This part searches for a value of the biaxial strain in the (001) plane that brings the volume per atom of SrLi4N2 (I4_1/amd) to 13.451 Å³. Results within 0.020 Å³ count as a match. The method is PBEsol, and the program is VASP. Runs are possible only at the following settings: -1.5, -1, -0.5 and 0 %.

The first run, at 0 %, gives 13.676 Å³. So far the result is too high. Since stretching a crystal usually gives it more volume, the next setting should be -1 %. The run with -1 % gives 13.460 Å³. This result is within the tolerance of the target. The search ends here.